Here we search for the biaxial strain in the (0001) plane at which the in-plane stress of CaPbF4 (R-3m) equals -1.1 GPa to within 0.2 GPa, using PET-MAD-S 1.6 in UPET 0.3.1. The workflow supports runs at -2, -1, +1 and +2 % and at no other settings.

At -2 %, the first run gives -2.4 GPa. So far the result is too low. We know that more stretching needs more tensile stress, and that points the search toward -1 %. The run with -1 % gave -1.1 GPa. This meets the target of -1.1 GPa within the tolerance, so no further runs are needed.